## Crystals of space group R3m screened by Debye temperature

This search goes through 10 crystals of space group R3m to find a Debye temperature of 149.8 K, within 10.0 K. One candidate is calculated at a time, using MACE-MPA-0 in MACE. The table below gives the mean atomic mass of each candidate, known in advance.

```
candidate	mean atomic mass (u)
Sc2GaIn2N5	46
TaGaC2	69
CdHgTeS	118
Ni2CuRu	71
AlIn4Sb2As3	95
In7As6P	92
HfTiWC	106
Si6PbC7	33
InB4Sb5	77
TiNb2Co7Mo3	72
```

For crystals of space group R3m, earlier results show that the Debye temperature is mostly lower where the mean atomic mass is higher. This helps in choosing which candidate to try. HfTiWC is calculated first. The result is 285.8 K. The value lies above the target, so the next candidate needs a higher mean atomic mass. CdHgTeS, with 118 u, gives 154.1 K. This crystal is the one that was looked for, and the search ends after two runs.